This entry tracks a search for the share of In replaced by Al that brings the mean nearest-neighbour distance of InSb (zinc blende) to 2.69 Å, within 0.01 Å, using PBEsol calculations in VASP. Calculations are available only at the following settings: 0, 25, 50, 75 and 100 %.

A first calculation at 0 % yields 2.82 Å. The first run sat at one end of the available settings and its value came out too high. That leaves only the settings on one side, so the next run uses 25 %, which gives 2.74 Å. A straight-line estimate through the last two runs lands at about 41 %. Since 50 % is the nearest available setting, that was run next, giving 2.72 Å. Still short of the target, though in the right direction. A run further along, at 75 %, yields 2.69 Å. That meets the target within the tolerance, which ends the search after four runs.

Each run discussed above appears in the table below, in the order it was performed.

```
share replaced (%),mean nearest-neighbour distance (Å)
0,2.82
25,2.74
50,2.72
75,2.69
```